We want the mean nearest-neighbour distance of CdAs2O6 (P-31m) to come to 1.9178 Å, within 0.0010 Å, and ask which pressure achieves this. The answer comes from PET-OMat-S calculations in UPET 0.3.1. Only the settings 0, 1.5, 3 and 6 GPa are open to calculation, and no values in between can be tried.

Starting at 0 GPa, we find 1.9207 Å.

So far the value is too high. Physics gives a clear hint here: pressure usually brings the atoms closer together. Following that hint, we move to 1.5 GPa and obtain 1.9159 Å.

The search ends without a match. Of the two neighbouring settings 0 GPa and 1.5 GPa, whose results enclose 1.9178 Å, 1.5 GPa comes closest with 1.9159 Å, though still outside the tolerance. If we draw a straight line between the two results, it meets the target at about 0.9 GPa.